The question is at which biaxial strain in the (100) plane the band gap of AlGa3O6 (Cm) reaches 2.35 eV, within 0.01 eV. Calculations with PBE in VASP 6.6.1 provide the answer. Only the settings -0.5, 0, +0.5 and +1 % can be examined, as the runs are restricted to these values.

A first run at -0.5 % produces 2.45 eV. With the first run placed at one end of the range of settings and its result too high, the remaining candidates all lay on one side, and the following run, at +0.5 %, gave 2.39 eV. Drawing a straight line through the last two points suggests a setting of about +1.17 %. The calculation at +1 %, the nearest possible value, gives 2.35 eV. This meets the target: at +1 % the value is 2.35 eV, reached after three runs.